At which biaxial strain in the (001) plane does the density of Ni2SiGe (P2_1) come to 7.57 g/cm³, within 0.01 g/cm³? Calculations with PBEsol, carried out in VASP, are used to answer this. The settings for which runs can be made are limited to -2.4, -1.2, 0, +1.2 and +2.4 %. Values between or beyond these cannot be calculated.

A first run is made at +1.2 %. It gives 7.54 g/cm³. It is known that stretching a crystal usually lowers its density. As the value so far is too low, the next setting lies on the side this indicates, and the run at 0 % gives 7.59 g/cm³. Neither 0 % nor +1.2 % gives a result within the tolerance, although the target of 7.57 g/cm³ lies between them and they are neighbours among the available settings. The nearer one is 0 %, with 7.59 g/cm³. By linear interpolation, the target would be reached at about +0.5 %.